**A crystal with a given band gap among crystals of three elements**

This section looks for a band gap of 2.45 eV among 9 crystals of three elements, with a tolerance of 0.10 eV. Calculations use RPBE in GPAW and are done one by one. All structures had first been relaxed using PBE. The table below gives the known mean atomic mass for each candidate.

```
candidate          mean atomic mass (u)
Cr2CdSe4 (spinel)                 76.04
Mg3Se2S (Imm2)                    43.82
LiTaO3 (P4/mbm)                   47.18
AlInO3 (R32)                      37.96
HfSnS4 (Cmmm)                     70.91
Ta3Mo3C4 (P3m1)                   87.87
Sn2CO6 (C222)                     38.38
Hg2BiCl (R3m)                    161.40
PbZrO3 (P4mm)                     69.28
```

For crystals of three elements, a higher mean atomic mass mostly goes with a smaller band gap. The choice of candidate follows this.

First candidate: Cr2CdSe4. Result: 0.49 eV.

The value is below the target, so we pick a lower mean atomic mass. AlInO3 has 37.96 u and gives 2.42 eV.

This is the crystal sought. The search ends after two runs.